At which biaxial strain in the (0001) plane does the density of ZnCdTe2 (R3m) reach 5.48 g/cm³, within 0.01 g/cm³? Calculations with PBE in VASP 6.6.1 answer this. Values are available at -3.6, -2.4, -1.2 and 0 %. Other settings have no entries.

The first run, at −2.4 %, gives 5.66 g/cm³. Because stretching a crystal usually lowers its density, a value that is too high calls for a move to −1.2 %. The run with −1.2 % gives 5.57 g/cm³. By a straight line through the last two points, the target lies at about 0.0 %. Nearest setting: 0 %. Result: 5.48 g/cm³. The target is met within the tolerance. The search ends after three runs.

All runs from this search are listed below in the order they were made.

```
strain (%)	density (g/cm³)
-2.4	5.66
-1.2	5.57
0	5.48
```